# A hunt through crystals of space group R-3c for a given minimum direct gap

The task: find, among 9 crystals of space group R-3c, a crystal whose minimum direct gap comes within 0.20 eV of 1.10 eV. SIESTA 5.4.2 computes one candidate after the other with PBEsol+D3(BJ). From earlier calculations, the mean nearest-neighbour distance of each candidate is known. The values are as follows.

```
candidate  mean nearest-neighbour distance (Å)
Al2O3                                    1.857
LaAlO3                                   2.009
MgCO3                                    1.456
LiNO3                                    1.439
Ga2O3                                    1.932
MgGeO3                                   1.803
In2O3                                    2.136
MgSiO3                                   1.692
In2S3                                    2.550
```

Earlier results for crystals of space group R-3c show that those with a larger mean nearest-neighbour distance mostly have a smaller minimum direct gap. This trend guides the choice of candidates.

First up is In2S3, yielding 0.69 eV.

Since the value lies below the target, we choose In2O3 for its smaller mean nearest-neighbour distance, 2.136 Å. Its result is 1.08 eV.

With that, the search finds its crystal and ends.